**Setting the work function of TaNbN2 (Imm2) by means of thickness of a film with (100) faces**

The work function of TaNbN2 (Imm2) depends on the thickness of a film with (100) faces. The aim is a value of 4.228 eV, within 0.010 eV. The runs use PBE in VASP. Calculations are available only at 4.4, 5.9, 7.4 and 8.9 Å.

The starting point is 4.4 Å. There the value is 4.013 eV. A value that is too low came from the first run. That run used a setting at the end of the range. The remaining candidates all lie on one side. 7.4 Å comes next. The result is 4.229 eV. The tolerance is met. The search took two runs in total.